Tuning the volume per atom of TiN (rock salt) through the strain along [001] under uniaxial stress

At which strain along [001] under uniaxial stress does the volume per atom of TiN (rock salt) come to 9.45 Å³, within 0.01 Å³? Calculations with PBEsol in the unnamed plane-wave code answer this. Results are available for 0, +1.2, +2.4 and +3.6 %, and nowhere in between.

First, at 0 %: 9.29 Å³.

So far the result is too low, and stretching a crystal usually gives it more volume. This points to +2.4 % as the next setting. It gives 9.44 Å³.

With the target of 9.45 Å³ met within the tolerance, the search ends.